The objective was a lattice parameter a of 5.330 Å (tolerance 0.008 Å) for LiGaO2 (Pna2_1), adjusted through the share of Ga replaced by Al. Runs were done in VASP 6.6.1 with r2SCAN. No runs could be made outside the settings 0, 25, 50, 75 and 100 %.

The first run, at 100 %, gave 5.259 Å. The search started from an end setting, where the value was found to be too low. This left settings on one side only. 50 % followed and yielded 5.330 Å. This satisfied the target value, 5.330 Å, within the tolerance. The search was stopped after two runs.